**Ta2O5 (I4/mmm): lattice parameter c against pressure**

Runs in SevenNet with SevenNet-l3i5 are used to find the pressure at which the lattice parameter c of Ta2O5 (I4/mmm) comes to 9.38 Å, to within 0.01 Å. Runs are possible only at 0, 2, 4 and 6 GPa.

Starting at 0 GPa, the value comes out at 9.66 Å. So far the result is too high. It is known that pressure usually shortens the lattice parameters. The search therefore moves to 4 GPa, which gives 9.48 Å. On a linear estimate the target lies at about 6.2 GPa. The nearest setting that can be used is 6 GPa. It gives 9.38 Å. That is within the tolerance, so the search ends here.